On the strain along [11-20] under uniaxial stress required for a chosen volume per atom in Si (P6_3/mmc)

The aim is to find the strain along [11-20] under uniaxial stress that brings the volume per atom of Si (P6_3/mmc) to 20.73 Å³ with a tolerance of 0.01 Å³. Calculations are carried out at the MACE-MPA-0 level in MACE. Runs are available exclusively at 0, +0.5, +1 and +1.5 %, and no intermediate settings were examined.

Starting at 0 %, we obtain 20.56 Å³. The present value is too low. Because stretching a crystal usually gives it more volume, the appropriate next setting is +0.5 %, and this yields 20.62 Å³.

A linear estimate based on the last two runs places the target near +1.42 %. The closest setting available is +1.5 %, which yields 20.73 Å³. This value meets the target within the tolerance, and no further calculations are required.

The runs are tabulated below in the order in which they were made.

| strain (%) | volume per atom (Å³) |
|---|---|
| 0 | 20.56 |
| 0.5 | 20.62 |
| 1.5 | 20.73 |